**Candidates among crystals of space group C2/m that contain sulfur with a prescribed mean nearest-neighbour distance**

Among 10 crystals of space group C2/m that contain sulfur, a crystal with a mean nearest-neighbour distance of 2.5005 Å, within 0.0300 Å, is sought. Calculations with r2SCAN+rVV10 in VASP are carried out for one candidate after another.

For all candidates, the mean atomic mass is known beforehand. The values are listed below.

```
candidate    mean atomic mass (u)
NiPS4                       36.32
Sb4Te3S3                    96.60
MnSb2S4                     60.96
NbPtSe2S2                   85.01
CoBiS3                      72.82
Ge6Te2Se3S                  80.00
Zn3Bi2S2Cl8                 64.12
Sn6Te2Se3S                 103.04
CoPS3                       37.22
NbMoS4                      52.85
```

The choice was guided by earlier results for crystals of space group C2/m that contain sulfur, in which the mean nearest-neighbour distance is mostly larger where the mean atomic mass is higher. First, CoPS3 is calculated, giving a mean nearest-neighbour distance of 2.1153 Å. The last value lies below the target. Moving to a higher mean atomic mass, Zn3Bi2S2Cl8 (64.12 u) is calculated, and 2.5388 Å is obtained. The straight line through the two latest results indicates a mean atomic mass of about 61.69 u. Among those left, MnSb2S4, at 60.96 u, is nearest. It yields 2.5109 Å. The target of 2.5005 Å is matched within the tolerance by this crystal, and the search was closed after three runs.